We screen 14 crystals that contain tantalum for a minimum direct gap of 4.4 eV, within 0.1 eV, calculating one candidate after another with PBE0@PBE in GPAW 26.7.0. Structural relaxation preceded these calculations and was done with PBE.

The candidates, with their known mean atomic mass:

```json
[
  {"candidate": "TaInO4", "structure": "Cmmm", "mean atomic mass (u)": 60},
  {"candidate": "Ta2AgHO6", "structure": "R3", "mean atomic mass (u)": 57},
  {"candidate": "Li2TaNbO6", "structure": "R-3", "mean atomic mass (u)": 38},
  {"candidate": "Ta2Pb2O7", "structure": "Fd-3m", "mean atomic mass (u)": 81},
  {"candidate": "TaAlO4", "structure": "Cmmm", "mean atomic mass (u)": 45},
  {"candidate": "TaSbO5", "structure": "Cmcm", "mean atomic mass (u)": 55},
  {"candidate": "Li2TaSbO6", "structure": "R3", "mean atomic mass (u)": 41},
  {"candidate": "TaNbH2O6", "structure": "R3", "mean atomic mass (u)": 37},
  {"candidate": "Na2TaNbO6", "structure": "P4mm", "mean atomic mass (u)": 42},
  {"candidate": "LiTaO3", "structure": "C2/c", "mean atomic mass (u)": 47},
  {"candidate": "KLiTa2O6", "structure": "R3", "mean atomic mass (u)": 50},
  {"candidate": "NaLiTa2O6", "structure": "Amm2", "mean atomic mass (u)": 49},
  {"candidate": "TaNO", "structure": "C2/m", "mean atomic mass (u)": 70},
  {"candidate": "TaSbO5", "structure": "Pm", "mean atomic mass (u)": 55}
]
```

Earlier results for crystals that contain tantalum show that those with a higher mean atomic mass mostly have a smaller minimum direct gap, which guides the choice.

The search begins with Na2TaNbO6, at 5.1 eV. Since the value exceeds the target, TaSbO5 (Cmcm) follows, with a higher mean atomic mass (55 u) and a result of 4.8 eV. By a straight line through the two latest results, the target lies near a mean atomic mass of 72 u. TaNO, at 70 u, is nearest and gives 4.4 eV. The result meets the target of 4.4 eV within tolerance, and the search ends with this crystal after three runs.